### Choosing the pressure that gives MnI2 (CdI2 type) a wanted lattice parameter c

The task is to find the pressure that gives MnI2 (CdI2 type) a lattice parameter c of 6.377 Å. The result may differ from the target by 0.030 Å. Each run uses LDA in CP2K. Calculations are available only at 0, 2, 4, 6 and 8 GPa.

The search starts at 4 GPa. The result is 6.241 Å.
At this point the value is too low. The relevant fact is that pressure usually shortens the lattice parameters. This points to 2 GPa as the next setting. The run gives 6.366 Å.
This is within the tolerance of the target. The search stops here.